For AlGa4As3N2 (R3m), we search for the biaxial strain in the (0001) plane at which the density equals 5.086 g/cm³ within 0.010 g/cm³. All runs use r2SCAN in VASP. Runs are possible at -1, 0, +1 and +2 %, and at no other setting.

We begin with 0 %. The result is 5.235 g/cm³.

The current result is too high. We use the fact that stretching a crystal usually lowers its density and choose +2 % as the next setting. This run gives 5.080 g/cm³.

With this run the target 5.086 g/cm³ is met within the tolerance. The search is complete after two runs.